A value of the pressure is looked for at which the lattice parameter c of Y (hcp) lies within 0.0080 Å of 5.6638 Å. The calculations are done in GPAW with PBE. It should be kept in mind that runs are possible at 0, 1, 2 and 4 GPa and at no other settings.

To begin with, a calculation is made at 2 GPa. It gives 5.6046 Å. A value that is too low has been obtained. As pressure usually shortens the lattice parameters, the next run is made at 1 GPa. This run yields 5.6446 Å. The value has moved towards the target, but not far enough. So the setting is moved further in the same direction, to 0 GPa, where 5.6858 Å is obtained. No available setting gives a result within the tolerance. The target, 5.6638 Å, falls between the results of 0 GPa and 1 GPa, which are adjacent settings. Of these, 1 GPa comes closest, with 5.6446 Å. If a straight line is drawn between the two results, it meets the target at roughly 0.5 GPa.